At which share of Se replaced by S does the density of PbSe (rock salt) come to 7.937 g/cm³, within 0.030 g/cm³? We answer this with calculations using PBEsol in CP2K 2026.2. The setup permits runs at 0, 25, 50, 75 and 100 %. No intermediate or further settings enter the calculation.

We begin with a run at 25 %. It gives 7.846 g/cm³. The result falls short of the target. We test 0 % to learn which way the value moves and get 7.999 g/cm³. The search ends without a match. Settings 0 % and 25 % sit next to each other and their results enclose 7.937 g/cm³, yet both miss the tolerance. The nearer one is 0 % at 7.999 g/cm³. Interpolating linearly between them gives roughly 10 %.